This search looks for the thickness of a film with (11-20) faces that gives MgZnTe2 (P3m1) an ionisation energy of 5.81 eV, to within 0.01 eV. Each run is a PBE calculation in GPAW. The possible settings are 4.5, 6.7, 8.9 and 11.2 Å. Values between them were not calculated.

A first calculation at 6.7 Å yields 5.63 eV. The value is too low. With only one run, the direction is unclear. A run at 8.9 Å gives 5.61 eV. The last step went the wrong way. The next run is at 4.5 Å, on the other side. It gives 5.81 eV. This is within the tolerance, and the search ended.